## YZrCl2 (single layer): biaxial strain in its plane required for a target film height

For YZrCl2 (single layer), the biaxial strain in its plane giving a film height of 6.01 Å within 0.01 Å is sought by calculation (PBE, the unnamed code). Only the following settings are open for runs: 0, +1.2, +2.4 and +3.6 %.

The first calculation, at 0 %, yields 6.10 Å.

The starting setting was the end of the available range, and its value was too high. The search can move in one direction only. Next: +2.4 %, giving 6.01 Å.

The target was 6.01 Å, and this result is within tolerance. Done.